The question here is at which biaxial strain in the (100) plane the maximum zone-centre phonon frequency without LO shift of Sc2Ge2O7 (C2/m) reaches 1025.87 cm⁻¹, within 1.00 cm⁻¹, and we answer it with r2SCAN calculations in the unnamed plane-wave code. What we have to work with is a fixed set of settings, namely -1.5, -0.75, 0, +0.75 and +1.5 %.

The first run is at 0 %, and it comes out at 1032.16 cm⁻¹.

Too high, but one run alone doesn't show the direction, so we try +0.75 % next and get 1028.47 cm⁻¹.

Following a straight line through the last two results lands us near +1.28 %. Running at the closest setting, +1.5 %, we get 1023.55 cm⁻¹.

What we end up with is a target, 1025.87 cm⁻¹, caught between +0.75 % and +1.5 %, two adjacent settings whose results both miss it by more than the tolerance. Of the two, +1.5 % comes closer, giving 1023.55 cm⁻¹, and a linear estimate between them places the target at about +1.15 %.